**The density across crystals that contain oxygen and the choice of a candidate**

The task is to identify, among 12 crystals that contain oxygen, a crystal whose density equals 2.767 g/cm³ within 0.100 g/cm³. Calculations are performed with MACE-MPA-0 in MACE for one candidate at a time.

The table below gives the known mean atomic mass of all candidates.

| candidate | mean atomic mass (u) |
|---|---|
| In4TeSeO4 (C2/m) | 72.98 |
| LaScNb2O8 (I-4) | 41.47 |
| RbClO3 (R3m) | 33.78 |
| Mn2As2O7 (C2/m) | 33.79 |
| NiO (rock salt) | 37.35 |
| La2CdGeO6 (P4/mmm) | 55.89 |
| LiCuBi2O6 (R32) | 58.44 |
| ZrSO (half-Heusler) | 46.43 |
| YAl2InO6 (R32) | 35.37 |
| BaAl2SnO6 (R32) | 40.60 |
| CuAg7O4 (R-3m) | 73.55 |
| NaSbO3 (Cmcm) | 38.55 |

Among crystals that contain oxygen, a higher mean atomic mass has in earlier results mostly gone together with a higher density. The search uses this to decide which candidate to try.

1. As the first candidate we take La2CdGeO6. Its density comes out at 6.920 g/cm³.
2. To bring the value down toward the target, a crystal with a lower mean atomic mass is chosen next: RbClO3, at 33.78 u, which gives 2.816 g/cm³.

This lies within the tolerance around the target of 2.767 g/cm³, so this crystal is the one sought, found after two runs.